Finding a crystal with a target bulk modulus among crystals that contain niobium

Among 10 crystals that contain niobium, I looked for one with a bulk modulus of 243.29 GPa (within 7.00 GPa), calculating candidates one by one with PET-OMat-S in UPET. Earlier calculations provide the formation energy for every candidate, as shown in the following table.

```
candidate  structure  formation energy (eV/atom)
Ti2NbPt      Heusler                      −0.549
TaNbWC3        P-62m                      −0.055
NbFeN2         P-4m2                      −0.441
NbMoSi2         R-3m                       0.003
Nb2CrSi6        C222                      −0.420
TaNb2B2       P4/mbm                      −0.646
Ta2NbN3          P-6                      −1.145
HfTaNb2N4      P-6m2                      −1.254
NbPdSi2         Pmma                      −0.419
Hf3Nb2N5        R-3m                      −1.463
```

Earlier results for crystals that contain niobium show that those with a higher formation energy mostly have a lower bulk modulus, and this is used to guide the choice of candidates.

The first candidate is Ti2NbPt, with a calculated bulk modulus of 166.74 GPa. That is too low, so the next candidate should have a lower formation energy: HfTaNb2N4, at −1.254 eV/atom. It gave 315.14 GPa. The value is too high. Moving to a higher formation energy, the next candidate was TaNb2B2, with −0.646 eV/atom, and it gave 252.30 GPa. After three runs, the search has not found a suitable crystal. The results and the guiding rule place the wanted formation energy between −0.646 eV/atom and −0.549 eV/atom, yet no candidate left to try lies in that interval. The nearest value came from TaNb2B2, with 252.30 GPa.